### Finding the strain along [001] under uniaxial stress at which NaBr (rock salt) reaches a target band gap

At which strain along [001] under uniaxial stress does the band gap of NaBr (rock salt) come to 5.326 eV, within 0.005 eV? This is determined with HSE06@PBE in GPAW. Structural relaxation was carried out beforehand with r2SCAN. Computations were restricted to -2, -1, 0, +1 and +2 %.

A first run at 0 % gives 5.310 eV. The value is too low. Since a single run gives no direction, a second run follows at −2 %, giving 5.348 eV.

From a straight line through the last two results, the target lies at about −0.8 %. We run at −1 %, the nearest setting available, and obtain 5.329 eV. The target of 5.326 eV is thus met within tolerance, after three runs.